Titanium vacancies: locating a target defect formation energy

Exercise: which of 9 titanium vacancies has a defect formation energy of 1.7 eV, within 0.3 eV? The defect formation energy is calculated one candidate at a time with PBEsol in VASP.

For each candidate, the outward shift of the neighbours from earlier calculations is:

```
candidate   crystal structure                                       defect  mean outward shift of neighbours (Å)
TiH                 rock salt                 Ti vacancy, cell of 53 atoms                                   0.1
TiMnO3                    R3c                 Ti vacancy, cell of 39 atoms                                   0.2
TiAl2                    Pmmn                 Ti vacancy, cell of 23 atoms                                  -0.1
Ti2NiPdSi4                 Pm  Ti vacancy (11-fold site), cell of 31 atoms                                  -0.1
TiIrO4                   Cmmm                 Ti vacancy, cell of 23 atoms                                   0.2
TiNbRu2                P4/mmm                 Ti vacancy, cell of 31 atoms                                   0.0
HfTi3N4                P4/mmm   Ti vacancy (site 1 of 2), cell of 31 atoms                                   0.1
Ti3AlO6                    R3   Ti vacancy (site 3 of 3), cell of 39 atoms                                   0.1
Li2TiO3                  Immm                 Ti vacancy, cell of 29 atoms                                   0.2
```

In earlier results for titanium vacancies, crystals with a larger outward shift of the neighbours mostly have a higher defect formation energy. This rule, which applies to titanium vacancies, directs the search.

Start with the Ti vacancy in TiIrO4. The result is 9.6 eV. The result exceeds the target. We therefore choose the Ti vacancy in TiNbRu2, whose outward shift of the neighbours is smaller (0.0 Å), and obtain 2.1 eV. The value exceeds the target, so the choice moves to a smaller outward shift of the neighbours. The Ti vacancy in TiAl2 (-0.1 Å) gives 1.7 eV. This crystal is the one sought, and the search ends.